Goal: find one of 10 crystals that contain caesium with a formation energy of −0.453 eV/atom, within 0.100 eV/atom. Candidates are calculated one by one with PET-MAD-S 1.6 in UPET.

Known mean atomic mass of each candidate:

| candidate | mean atomic mass (u) |
|---|---|
| Cs4LiAgBi2 (C2/m) | 133.1 |
| CsCdIF2 (Pmmm) | 82.0 |
| CsSnI2Br (Pmmm) | 117.1 |
| CsNbF6 (R-3) | 42.5 |
| CsPbF3 (cubic perovskite) | 79.4 |
| Cs2NF (Imm2) | 74.7 |
| Cs6ZnSnS6 (Cm) | 83.9 |
| CsCaF3 (cubic perovskite) | 46.0 |
| Cs2Pb2Br3Cl3 (Amm2) | 102.6 |
| Cs2SnBr3Cl3 (R3m) | 81.2 |

Among crystals that contain caesium, a higher mean atomic mass mostly goes with a higher formation energy. Earlier results show this, and the search uses it.

We start with Cs2SnBr3Cl3. It gives −1.688 eV/atom.

Below the target, so we move to a higher mean atomic mass. CsSnI2Br has 117.1 u and gives −1.260 eV/atom.

Too low. We pick a candidate with a higher mean atomic mass, Cs4LiAgBi2 (133.1 u). The result is −0.497 eV/atom.

This is the one that was looked for. The search stops after three runs.